To find which of 8 crystals of space group P4/mmm had a linear thermal expansion coefficient at 300 K of 14.6 ×10⁻⁶/K (tolerance 0.3 ×10⁻⁶/K), I calculated the linear thermal expansion coefficient at 300 K candidate by candidate using VASP 6.6.1 with PBEsol.

I started from the bulk modulus values that earlier calculations had produced for the candidates:

| candidate | bulk modulus (GPa) |
|---|---|
| NiRu | 287.0 |
| BaSrTe2 | 33.7 |
| CaPbS2 | 60.9 |
| SrCaO2 | 102.9 |
| NaAgCl2 | 40.7 |
| Al3Cu2Ru | 155.5 |
| Zr2CN | 253.8 |
| AgIr3 | 276.6 |

For crystals of space group P4/mmm, a higher bulk modulus had mostly gone with a smaller linear thermal expansion coefficient at 300 K in earlier results. I chose candidates with that in mind.

1. The first candidate was Zr2CN, and its linear thermal expansion coefficient at 300 K came out as 5.8 ×10⁻⁶/K.
2. Since the value was too low, I went for Al3Cu2Ru, with a lower bulk modulus of 155.5 GPa. It came out at 12.2 ×10⁻⁶/K.
3. Joining the last two results with a straight line gave about 118.6 GPa for the bulk modulus needed. I picked SrCaO2 (102.9 GPa), the nearest one left, and got 14.8 ×10⁻⁶/K.

Since that was close enough to 14.6 ×10⁻⁶/K, this crystal was the one sought.